For YSc3Ga3In2N9 (P31m), the strain along [1-100] under uniaxial stress giving a mean nearest-neighbour distance of 2.181 Å within 0.002 Å is located with PET-MAD-S 1.6 calculations in UPET 0.3.1. Calculations can be carried out only at -3, -2, -1 and 0 %.

The calculation at -2 % yields 2.159 Å. It is known that stretching a crystal usually moves its atoms apart. With the current value too low, -1 % was therefore chosen next, and 2.170 Å was obtained.

A straight line through the last two runs reaches the target at about 0.0 %. The nearest available setting is 0 %, which gives 2.180 Å. This result lies within the tolerance of the target value, so no further runs were made.